The goal was to identify which of 8 crystals that contain cobalt has a density of 6.86 g/cm³ to within 0.10 g/cm³. For this purpose, the density was calculated with PBEsol in GPAW 26.7.0, one candidate after another.

The table below gives the known mean atomic mass for every candidate.

```json
[
  {"candidate": "FeCo6Pt (P4/mmm)", "mean atomic mass (u)": 75.6},
  {"candidate": "Ti3Co3Si2Pb (P-62m)", "mean atomic mass (u)": 64.9},
  {"candidate": "FeCo2Ni (P-6m2)", "mean atomic mass (u)": 58.1},
  {"candidate": "Na3InCo2O6 (C2/m)", "mean atomic mass (u)": 33.1},
  {"candidate": "MnCo (Cmmm)", "mean atomic mass (u)": 56.9},
  {"candidate": "CoNiB2 (Pmn2_1)", "mean atomic mass (u)": 34.8},
  {"candidate": "CaCo2P2 (I4/mmm)", "mean atomic mass (u)": 44.0},
  {"candidate": "CoNi2PtSi2Ge2 (Pm)", "mean atomic mass (u)": 71.6}
]
```

Earlier results for crystals that contain cobalt link a higher mean atomic mass to a higher density in most cases, and this tendency served as a guide in choosing among them.

1. The first candidate, FeCo2Ni, gives a density of 9.06 g/cm³.
2. As the value lies above the target, the search continued with CaCo2P2, which has a lower mean atomic mass of 44.0 u and gives 5.33 g/cm³.
3. As the value lies below the target, the search continued with MnCo, which has a higher mean atomic mass of 56.9 u and gives 8.73 g/cm³.

Taken together with the rule that guided the search, the results so far place the desired crystal at a mean atomic mass between 44.0 u and 56.9 u. None of the candidates that remain untried falls within this interval, so the search ends here without a match. The closest value obtained was that of CaCo2P2, at 5.33 g/cm³.